Which strain along [001] under uniaxial stress gives Ge2Sn2TeSeS2 (Pm) a uniaxial stress of 0.36 GPa? We accept results within 0.07 GPa. The calculations use VASP with rev-vdW-DF2. Only a fixed set of settings can be used. These are -1.6, -0.8, +0.8 and +1.6 %.

At −1.6 %, the first run gives −0.72 GPa.
With the value too low, and knowing that more stretching needs more tensile stress, we choose +0.8 %. This run gives 0.36 GPa.
It is within the tolerance. So two runs were enough to reach the target.